### Finding a match for a given mean nearest-neighbour distance in crystals of space group R-3m that contain platinum

This memo tracks a search over 10 crystals of space group R-3m that contain platinum. Target mean nearest-neighbour distance: 2.6823 Å, within 0.0300 Å. Runs use PBEsol in VASP 6.6.1, one crystal at a time.

The mean atomic mass of each candidate is already known:

```
candidate,mean atomic mass (u)
MnCoPt6,160.54
Fe3Pt,90.65
Cu5Pt,85.47
Ti3Co4Pt,71.80
Pt4GeSe5,124.78
CrPtO2,69.77
CuPt,129.31
CePt,167.60
CuPtO2,72.66
AlCu2Pt,87.29
```

The choice follows a trend seen in earlier results. For crystals of space group R-3m that contain platinum, those with a higher mean atomic mass mostly have a larger mean nearest-neighbour distance.

Cu5Pt is calculated first and gives 2.3700 Å. The value falls short. A crystal with a higher mean atomic mass should help. CuPt, at 129.31 u, gives 2.6363 Å. The result is below target. We move to a higher mean atomic mass and pick MnCoPt6 (160.54 u). Result: 2.6428 Å. Too low. Next is a crystal with a higher mean atomic mass: CePt, at 167.60 u. It gives 2.9000 Å. The search ends here without a match. The expected mean atomic mass lies between 160.54 u and 167.60 u. This follows from the data collected and the rule used to pick candidates. The untried candidates all lie outside this range. MnCoPt6 came closest, with 2.6428 Å.